Matching a chosen formation energy within a set of crystals that contain lithium

Which of these 10 crystals that contain lithium reaches a formation energy of -2.20 eV/atom, to within 0.09 eV/atom? To find out, we run PBE calculations in VASP 6.6.1, one crystal after another. From earlier calculations, the mean nearest-neighbour distance of every candidate is already known:

```
candidate   structure  mean nearest-neighbour distance (Å)
CsLiWO4         F-43m                                 2.07
CaLi4MgSn2       R-3m                                 2.87
Li2PbPN        P4/mmm                                 2.27
Li2Mn3SbO8       C2/m                                 1.94
Li2ZrAlBO6        R3m                                 1.73
Li5Mg           P-62m                                 3.04
LiAgSO4          P6_3                                 1.70
LiZnP2HO7         P-1                                 1.53
Na3Li2Cl5        C2/m                                 2.68
Li4AlGa3O8         C2                                 1.86
```

For crystals that contain lithium, earlier calculations suggest that mean nearest-neighbour distance and formation energy tend to rise together. The choice of the next candidate follows this trend. We start with CaLi4MgSn2, which gives -0.41 eV/atom. That is too high, so we move to a crystal with a smaller mean nearest-neighbour distance: Li4AlGa3O8, at 1.86 Å. It gives -2.20 eV/atom. Since the value is within the tolerance, this is the crystal the search was meant to find.